## Finding the biaxial strain in the (0001) plane that sets the minimum direct gap of MoSe2 (P6_3/mmc)

This search looks for the biaxial strain in the (0001) plane at which the minimum direct gap of MoSe2 (P6_3/mmc) comes to 1.431 eV, within 0.010 eV. Each run uses MS2 in GPAW 26.7.0. Relaxation of the structures was done earlier, with PBE+D3(BJ). Only the values 0, +0.5, +1 and +1.5 % can be sampled in the calculations.

The search begins at +0.5 %, which gives 1.403 eV.

The value is too low. A second run, at +1.5 %, is needed to see which way to go. It gives 1.310 eV.

A linear estimate from the last two runs puts the target near +0.20 %. The closest setting is 0 %. It gives 1.452 eV.

None of the available settings fits. The target of 1.431 eV lies between the results of the neighbouring settings 0 % and +0.5 %. Neither is close enough. The best is 0 %, which gives 1.452 eV. By a straight line, the target would be reached at about +0.21 %.